For Ga2PN (Cm), the strain along [100] under uniaxial stress is sought at which the volume per atom equals 15.28 Å³ to within 0.02 Å³. The volume per atom is calculated with PBEsol using VASP 6.6.1. No settings other than -1, 0, +1 and +2 % could be computed in this series.

The series began at +1 %, with a result of 15.39 Å³.
The present result is too high, and because stretching a crystal usually gives it more volume, the appropriate side of the range is clear. The next run, at −1 %, returned 15.23 Å³.
A linear estimate from the last two results places the target near −0.4 %. The run at 0 %, the closest setting available, gave 15.31 Å³.
No available setting gives a result within the tolerance. The two settings on either side of the target of 15.28 Å³ are −1 % and 0 %, and the closer of them is 0 %, which gave 15.31 Å³. Linear interpolation between their results indicates a setting of about −0.4 %.